The aim is to find which of 13 crystals of three elements has a maximum zone-centre phonon frequency without LO shift of 231 cm⁻¹, within 30 cm⁻¹. The maximum zone-centre phonon frequency without LO shift is calculated for one candidate at a time with PET-OMat-S in UPET. The following table gives the known mean atomic mass of each candidate.

```
candidate          mean atomic mass (u)
ZrV3N4 (Cmmm)                     37.51
Mg3H2Cl4 (I4/mmm)                 24.08
PrRh3C2 (P6/mmm)                  78.94
Y3Ga4N7 (C2/m)                    45.98
Si3GeSn (Cm)                      55.12
Si3SnC4 (Amm2)                    31.38
Cu6PtIr (P-6m2)                   96.07
ZnPbS2 (P3m1)                     84.17
GeSnTe2 (P4/mmm)                 111.63
ZrHf4N5 (Immm)                    87.52
NbRuN2 (P-6m2)                    55.50
In2AuPd2 (P3m1)                  127.89
ZrVN2 (Pmm2)                      42.55
```

Earlier results for crystals of three elements show that those with a higher mean atomic mass mostly have a lower maximum zone-centre phonon frequency without LO shift. This was used to guide the choice of the next candidate. The first candidate is Si3SnC4, and its maximum zone-centre phonon frequency without LO shift comes out as 817 cm⁻¹. Because this is too high, we move to a higher mean atomic mass and calculate PrRh3C2, whose mean atomic mass is 78.94 u. This gives 476 cm⁻¹. A straight line through the last two results puts the target at a mean atomic mass of about 113.11 u. Of the remaining candidates, GeSnTe2 comes nearest (111.63 u), and it gives 88 cm⁻¹. A straight line through the last two results suggests a mean atomic mass near 99.58 u. Of those remaining, Cu6PtIr (96.07 u) is closest, and it gives 236 cm⁻¹. This is within the tolerance, and the search ended after four runs with this crystal.